The aim is to establish the pressure for which the lattice parameter c of Hf2Ti3O10 (R-3m) lies within 0.040 Å of 41.779 Å. To this end, runs at several settings were made with PBE in VASP. It should be understood that results can be obtained solely at 0, 5, 10 and 15 GPa.

The initial run is made at 0 GPa. It gives 42.056 Å. The next run uses 5 GPa and gives 41.778 Å. This setting was chosen because the value so far was too high, and pressure usually shortens the lattice parameters. The result is thus close enough to the target, and the search is complete after two runs. An interpolation between the runs places the exact value of 41.779 Å at approximately 4.98 GPa.